To find which of 16 films with (001) faces has an electron affinity of 2.716 eV, within 0.100 eV, we run PBE calculations in VASP on one candidate at a time. The table below lists the band gap of every candidate, taken from earlier calculations.

```json
[
  {"candidate": "NbNO(001)", "crystal structure": "P2_1/c", "film": "5.1 Å", "band gap (eV)": 1.615},
  {"candidate": "MgC2(001)", "crystal structure": "I4/mmm", "film": "11.3 Å", "band gap (eV)": 2.410},
  {"candidate": "TeO2(001)", "crystal structure": "P2_12_12_1", "film": "17.6 Å", "band gap (eV)": 2.986},
  {"candidate": "CsAlBr4(001)", "crystal structure": "Pnma", "film": "10.3 Å", "band gap (eV)": 4.302},
  {"candidate": "NaGdO2(001)", "crystal structure": "I4_1/amd", "film": "10.6 Å", "band gap (eV)": 2.440},
  {"candidate": "SnSe2(001)", "crystal structure": "Fd-3m", "film": "8.3 Å", "band gap (eV)": 0.362},
  {"candidate": "SnS2(001)", "crystal structure": "Fd-3m", "film": "10.6 Å", "band gap (eV)": 0.891},
  {"candidate": "CsClO4(001)", "crystal structure": "F-43m", "film": "12.1 Å", "band gap (eV)": 5.223},
  {"candidate": "SnO2(001)", "crystal structure": "Pa-3", "film": "10.3 Å", "band gap (eV)": 0.530},
  {"candidate": "Hf3Ti2O10(001)", "crystal structure": "–", "film": "8 Å, Ti at the surface", "band gap (eV)": 2.092},
  {"candidate": "SiO2(001)", "crystal structure": "rutile", "film": "5.4 Å", "band gap (eV)": 4.124},
  {"candidate": "ZnS2(001)", "crystal structure": "Pa-3", "film": "12.0 Å", "band gap (eV)": 1.388},
  {"candidate": "HfO2(001)", "crystal structure": "P2_1/c", "film": "7.9 Å", "band gap (eV)": 4.298},
  {"candidate": "ZrSiO4(001)", "crystal structure": "I4_1/a", "film": "10.6 Å", "band gap (eV)": 3.960},
  {"candidate": "K2SnTe3(001)", "crystal structure": "Cmce", "film": "4.4 Å", "band gap (eV)": 1.485},
  {"candidate": "SiGe4(001)", "crystal structure": "C2/m", "film": "16.5 Å, H-capped", "band gap (eV)": 0.809}
]
```

We can use a trend from earlier results: in films with (001) faces, a larger band gap usually comes with a smaller electron affinity.

We start with SiO2(001). Its electron affinity comes out as 3.736 eV.

That is too high, so the next crystal should have a larger band gap: CsClO4(001), with 5.223 eV. It gives 1.768 eV.

From the last two results, a linear estimate gives a band gap of about 4.694 eV. We take CsAlBr4(001), the nearest remaining crystal at 4.302 eV, and get 2.661 eV.

That matches 2.716 eV closely enough, and we have found our crystal.